### Looking through crystals of two elements for the right longitudinal speed of sound

Here the task was to find, among 12 crystals of two elements, a crystal with a longitudinal speed of sound of 7.990 km/s (tolerance 0.300 km/s). We worked through them one by one with AM05 calculations in SIESTA.

The table below gave the volume per atom for every candidate, taken from earlier calculations.

| candidate | volume per atom (Å³) |
|---|---|
| CdS (wurtzite) | 25.3 |
| Co3Au (Cu3Au type) | 12.0 |
| ScN (rock salt) | 11.2 |
| CsCl (CsCl type) | 35.2 |
| VN (rock salt) | 8.5 |
| CdSe (wurtzite) | 29.0 |
| CoSi (P2_13) | 10.5 |
| GaP (zinc blende) | 20.5 |
| TiC (rock salt) | 9.9 |
| RuSi (P2_13) | 12.9 |
| LiGa (Fd-3m) | 14.8 |
| BSb (wurtzite) | 18.2 |

Earlier work on crystals of two elements had shown that a larger volume per atom mostly meant a lower longitudinal speed of sound, so we chose accordingly.

Our first calculation was for VN and gave a longitudinal speed of sound of 9.457 km/s. It was too high, so we went for a crystal with a larger volume per atom. That was LiGa, at 14.8 Å³, and it came out at 4.679 km/s. A straight line through the last two results put the target at a volume per atom of about 10.4 Å³. Of the crystals left, CoSi came nearest, with 10.5 Å³, and it gave 7.945 km/s. That result met the target, and we were done after three runs.